### Searching crystals that contain zinc for a chosen minimum direct gap

We are looking for a crystal with a minimum direct gap of 1.59 eV, within 0.05 eV, among 12 crystals that contain zinc. The minimum direct gap of each candidate is calculated with PBEsol in Quantum ESPRESSO, one by one. The table below gives the mean atomic mass, which is known for all candidates:

| candidate | structure | mean atomic mass (u) |
|---|---|---|
| Zn6Cd2Se3S5 | P3m1 | 63 |
| Mg2Zn3Cd3O8 | P3m1 | 44 |
| Zn3P2 | P4_2/nmc | 52 |
| Mg3ZnS4 | P-6m2 | 33 |
| ZnCd3Te4 | P3m1 | 114 |
| ZnCd2Te2Se | P3m1 | 104 |
| Mg3Zn2S5 | Immm | 36 |
| ZnIn4P4S | R3m | 68 |
| ZnCd2S3 | P3m1 | 64 |
| La2ZnNiO6 | R-3 | 50 |
| ZnSiO3 | R32 | 28 |
| ZnSnO2 | R3m | 54 |

For crystals that contain zinc, earlier results show that mean atomic mass and minimum direct gap tend to move in opposite directions: a higher mean atomic mass mostly means a smaller minimum direct gap. We use this to pick the next candidate.

First up is ZnCd2Te2Se, and its minimum direct gap is 0.32 eV. That is too low, so the next pick has a lower mean atomic mass: ZnIn4P4S, at 68 u. It gives 0.50 eV. The result is below the target, so we turn to a crystal with a lower mean atomic mass, namely Mg3Zn2S5 (36 u), which gives 1.28 eV. That falls short of the target, which points to a lower mean atomic mass. The choice is ZnSiO3, with a mean atomic mass of 28 u, and it comes out at 3.63 eV. A linear estimate from the last two results points to a mean atomic mass near 35 u. Of those still untested, Mg3ZnS4 is closest at 33 u, and it comes out at 1.62 eV. That settles it: this crystal is the one we were after.